We searched 8 films with (010) faces for an electron affinity of 4.204 eV within 0.070 eV, calculating one candidate at a time with rVV10 in VASP. Relaxation of the structures was done earlier with PBE. Earlier calculations give the band gap of each candidate:

| candidate | crystal structure | film | band gap (eV) |
|---|---|---|---|
| YScInN3(010) | Imm2 | 9.5 Å | 1.272 |
| Si2GeN4(010) | P2_1/m | 7.5 Å | 0.891 |
| SiGe(010) | Pmm2 | 5.9 Å, H-capped | 1.556 |
| Sc2GeTe3Se(010) | Imm2 | 8.8 Å | 0.513 |
| BiSb(010) | P2_1/m | 6.7 Å | 0.190 |
| PbF2(010) | Pnma | 7.8 Å | 4.236 |
| BaS2(010) | C2/c | 9.6 Å | 1.699 |
| Y2Sc3AlN6(010) | C2/m | 9.7 Å | 0.666 |

The choice is guided by earlier results for films with (010) faces: where the band gap is larger, the electron affinity is mostly smaller.

For Y2Sc3AlN6(010), the first candidate, the result is 2.476 eV. Too low. Next is BiSb(010), with the smaller band gap of 0.190 eV, giving 4.478 eV. A straight line through the last two results puts the target at a band gap of about 0.255 eV. Closest among those left is Sc2GeTe3Se(010) (0.513 eV), which gives 4.214 eV. This lies close enough to the target of 4.204 eV, which makes this crystal the answer.